Finding the biaxial strain in the (010) plane that gives ZrTi9Ge6 (Amm2) a target density

We want to find the biaxial strain in the (010) plane at which ZrTi9Ge6 (Amm2) has a density of 6.285 g/cm³, give or take 0.010 g/cm³. The runs use PBEsol in GPAW 26.7.0. The settings available for a run are -1.6, -0.8, 0, +0.8 and +1.6 %, and nothing in between.

Running at 0 % first, we obtain 6.211 g/cm³. So far the value is too low, and stretching a crystal usually lowers its density. That points to −1.6 % as the next setting, and it gives 6.350 g/cm³. From the last two runs, a linear estimate lands at about −0.85 %. The closest setting we have is −0.8 %. There the value is 6.280 g/cm³. This meets the target within the tolerance. The search took three runs in total.

The runs described above are collected below in the order they were made.

| strain (%) | density (g/cm³) |
|---|---|
| 0 | 6.211 |
| −1.6 | 6.350 |
| −0.8 | 6.280 |